Here is how I searched 10 crystals that contain lead for an elastic constant C44 of 106.9 GPa, within 4.0 GPa. The runs used PBEsol in the unnamed code, one candidate at a time. These are the volumes per atom from earlier calculations, one per candidate.

```
candidate           volume per atom (Å³)
AgPbAs (P4_2/mmc)                 27.374
NaLaPb2O6 (P4/mmm)                14.926
Li4Ag2PbBi (R3m)                  18.590
FeRu2Pb (Heusler)                 15.205
SrTi2PbO6 (P4/mmm)                11.913
K4PbP2 (R-3m)                     37.002
LiPbAs (P4_2/mmc)                 27.211
Th3Pb2 (P4/mbm)                   30.481
CdPbSeS (P4/mmm)                  24.178
CoPb2 (I4/mcm)                    20.145
```

Earlier results help here. For crystals that contain lead, those with a larger volume per atom mostly show a lower elastic constant C44. So the volume per atom guides the search.

The first candidate was CoPb2. Its elastic constant C44 came out at 24.6 GPa.

The result was below the target. So I went to a smaller volume per atom and chose SrTi2PbO6 (11.913 Å³). That gave 107.0 GPa.

That matches 106.9 GPa within the tolerance. This is the one. It took two runs.